Goal: find among 8 films with (110) faces one with an electron affinity of 1.1 eV within 0.1 eV. Candidates are calculated one after another using PBEsol in VASP. The crystal structures were relaxed beforehand with LDA. Earlier calculations give the band gap for every candidate. These values are listed here.

| candidate | crystal structure | film | band gap (eV) |
|---|---|---|---|
| SrF2(110) | fluorite | 12.0 Å | 5.675 |
| AlAgTe2(110) | I-42d | 8.8 Å | 1.352 |
| ZrO2(110) | I4_1/amd | 7.0 Å | 3.334 |
| Zn2Ge2As3P(110) | – | 8 Å, P at the surface | 0.396 |
| RbKCl2(110) | P4/mmm | 9.4 Å | 4.962 |
| TiO2(110) | rutile | 12.9 Å | 2.082 |
| GaAs(110) | Pa-3 | 12.2 Å | 0.214 |
| ZnGeAs2(110) | – | 8 Å, As at the surface | 0.318 |

Guide for this search: among films with (110) faces, those with a larger band gap mostly have a smaller electron affinity. This comes from earlier results.

TiO2(110) is calculated first. It gives 5.3 eV.

Too high. So the next pick has a larger band gap. SrF2(110), with 5.675 eV, gives 0.8 eV.

Linear estimate: band gap about 5.435 eV. Closest left: RbKCl2(110), at 4.962 eV. Value: 1.1 eV.

This is the crystal the search was for. The search ends.